**Ti2PTe2 (single layer): adjusting share of Ti replaced by Zr to reach a chosen work function**

This section searches for the share of Ti replaced by Zr that brings the work function of Ti2PTe2 (single layer) to 5.286 eV, within 0.005 eV. All runs use LDA in VASP. Before these calculations, we relax the crystal structures with PBEsol. We can only run the calculations at 0, 50, 75 and 100 %.

At 75 %, our first run yields 5.267 eV. Because the result is too low and one run gives no direction, we add a run at 100 %, which yields 5.289 eV. Since the value is within the tolerance, the search ends. Interpolation between the runs places the exact value of 5.286 eV at about 96.6 %.